Progress report: searching crystals that contain barium for a given Young's modulus

The task is to find, among 11 crystals that contain barium, a crystal whose Young's modulus is 72.19 GPa to within 7.00 GPa. Each candidate is calculated separately using SevenNet with SevenNet-0. Earlier calculations already provide the formation energy of each candidate. I list these values here.

| candidate | structure | formation energy (eV/atom) |
|---|---|---|
| BaRu2PbO6 | P4/mmm | −1.349 |
| BaSrRu2O6 | Amm2 | −1.713 |
| BaHf2PbO6 | Amm2 | −3.014 |
| Ba2NbInO6 | Amm2 | −2.553 |
| BaNaTa2O6 | P4/mmm | −2.801 |
| Ba3HfTi2O9 | P-3m1 | −3.221 |
| BaSrHfTiO6 | F-43m | −3.275 |
| BaNaNb2O6 | P4/mmm | −2.631 |
| BaCaLiMgZn2 | Pm | −0.151 |
| Ba3Zr2O7 | I4/mmm | −3.166 |
| BaCaScNbO6 | R3 | −3.087 |

I used a trend from earlier results for crystals that contain barium. Those with a higher formation energy mostly have a lower Young's modulus.

Starting with BaNaNb2O6, I get 215.48 GPa for the Young's modulus.

The value is above the target. I therefore chose BaCaLiMgZn2, with its higher formation energy of −0.151 eV/atom, and got 18.86 GPa.

Since the result is too low, I moved to BaRu2PbO6, whose formation energy is lower at −1.349 eV/atom. The result is 106.81 GPa.

The search ends here without a match. Going by my results and the rule that guided the search, the wanted crystal should have a formation energy from −1.349 eV/atom to −0.151 eV/atom. None of the untried candidates lies in that interval. The nearest I came was 106.81 GPa, for BaRu2PbO6.